The aim was to find the biaxial strain in the (0001) plane that brings the mean nearest-neighbour distance of CoNiRuSi6 (P3m1) to 2.340 Å, within 0.001 Å. I calculated it with PBEsol in VASP 6.6.1. The answer has to come from runs at 0, +1, +2 and +3 %, as I cannot run at any other setting.

A first calculation at 0 % gives 2.313 Å.

The current value is too low. From physics, stretching a crystal usually moves its atoms apart. The next setting is therefore +2 %, and there the value is 2.330 Å.

A straight line through the last two runs reaches the target at about +3.2 %. The nearest setting available is +3 %, which gives 2.340 Å.

I accepted this value, since it lies within the tolerance, and made no further runs.